# Li2O (antifluorite): adjusting pressure to obtain a required band gap

For Li2O (antifluorite), the question is which pressure yields a band gap of 6.74 eV, within 0.01 eV. The answer is sought through HSE06@PBE calculations performed with GPAW. The structures used here are those obtained from an earlier relaxation with PBEsol. Only the settings 0, 3, 6 and 9 GPa are accessible to the calculations.

At 6 GPa, the initial calculation yields 6.81 eV.

The first value lies above the target. To determine which way to proceed, a second calculation is made at 3 GPa, giving 6.74 eV.

This meets the target within the tolerance. The search concludes after two runs.